Calculations with PET-OMAD-S in UPET serve to find the pressure that brings the volume per atom of Si7Ge (Cmm2) to 21.052 Å³, to within 0.050 Å³. Calculations are available only at 0, 1.5, 3 and 4.5 GPa, so the answer must be chosen from these settings.

At 0 GPa, the starting point, the result is 21.442 Å³.

Because pressure lowers the volume per atom, a value that is too high calls for a move to 1.5 GPa. That setting gives 21.055 Å³. The result is within the tolerance, which ends the search after two runs.